The strain along [1-100] under uniaxial stress at which the transverse strain of NiS (NiAs type) reaches -0.608 %, within 0.060 %, was determined from PBE calculations performed with VASP 6.6.1. The available settings are restricted to -1.5, -0.75, +0.75 and +1.5 %.

The first calculation, performed at +0.75 %, yielded -0.313 %.
The value obtained so far was too high. Since a crystal that is stretched in one direction usually shrinks across it, the search moved to +1.5 %, which gave -0.613 %.
The target of -0.608 % is thus met within the tolerance, and the search was concluded after two runs.